Which of 13 crystals of space group Im-3 has a density of 3.680 g/cm³, within 0.200 g/cm³? To find out, I calculated the density with PBEsol in VASP 6.6.1 for one candidate after another.

The table below gives the known mean atomic mass of every candidate.

```
candidate    mean atomic mass (u)
Zr4Zn3SnO12                    44
CaFe4Sb12                     101
Ti4Zn3SnO12                    35
Hf4Hg3SnO12                    81
Al12Mo                         32
SrCr7O12                       32
TaAl12                         39
LaRu4P12                       54
YOs4P12                        72
NbAl12                         32
IrAs3                         104
IrP3                           71
Hf4Zn3SnO12                    61
```

In my earlier results for crystals of space group Im-3, those with a higher mean atomic mass mostly also have a higher density. I used this to guide the choice, but only within crystals of space group Im-3. For the first candidate, IrAs3, I obtained 9.039 g/cm³. That is too high, so I moved to a crystal with a lower mean atomic mass: TaAl12, at 39 u. It gave 3.799 g/cm³. With this result within the tolerance, the search is over after two runs, and this is the crystal I was after.